The aim is to identify, among 14 point defects in crystals that contain vanadium, one whose gap between filled and empty levels equals 2.96 eV within 0.10 eV. Each candidate is calculated separately in the unnamed code using HSE06. Previous calculations give the following values of the distance to the site's neighbours for the candidates.

| candidate | crystal structure | defect | mean distance to neighbours (Å) |
|---|---|---|---|
| YVO4 | I4_1/a | Se-doped, cell of 24 atoms | 2.2776 |
| V2O5 | C2/c | 5% N | 1.8635 |
| Ta2VO6 | P4_2/mnm | S-doped, cell of 36 atoms | 2.3172 |
| VAg3Te4 | P-43m | Na-doped, cell of 32 atoms | 2.9644 |
| CaV2O6 | C2/m | Sn-doped, cell of 27 atoms | 1.9937 |
| CaV2O5 | Pmmn | N-doped, cell of 32 atoms | 1.5685 |
| LaVO4 | P2_1/c | S-doped, cell of 24 atoms | 2.0982 |
| ScVO4 | I4_1/amd | Se-doped, cell of 36 atoms | 2.1833 |
| MgVO3 | Cmcm | N-doped, cell of 40 atoms | 1.5663 |
| BiVO4 | I4_1/amd | P-doped, cell of 36 atoms | 2.2423 |
| Sr3V2O8 | R-3m | S-doped, cell of 52 atoms | 2.1490 |
| Ba3V2O8 | R-3m | 3.12% P | 2.2291 |
| LuVO4 | I4_1/a | 6.25% Se | 2.2506 |
| CaVO2 | C2/m | Ti-doped, cell of 32 atoms | 2.2127 |

In earlier results for point defects in crystals that contain vanadium, those with a larger distance to the site's neighbours have, for the most part, a smaller gap between filled and empty levels. The selection of candidates takes this into account.

1. The first candidate is LuVO4 with 6.25% Se, whose gap between filled and empty levels comes out as 2.28 eV.
2. Too low. The search turns to Sn-doped CaV2O6, whose distance to the site's neighbours of 1.9937 Å is smaller, and finds 2.70 eV.
3. A linear estimate from the two most recent results places the target near a distance to the site's neighbours of 1.8347 Å. The closest remaining candidate is V2O5 with 5% N (1.8635 Å), which yields 1.97 eV.
4. For V2O5 with 5% N the value moved in the wrong direction. This indicates that the distance to the site's neighbours does not fully determine the result, and the search goes on. With the value too low, N-doped MgVO3 is chosen next for its smaller distance to the site's neighbours of 1.5663 Å. The calculation returns 3.18 eV.
5. The straight line defined by the last two results meets the target at a distance to the site's neighbours of approximately 1.6203 Å. The next calculation is therefore for N-doped CaV2O5, whose distance to the site's neighbours of 1.5685 Å is the closest available, and it gives 2.91 eV.

This lies within the tolerance around the target of 2.96 eV, so this crystal is the one sought. The search required five runs.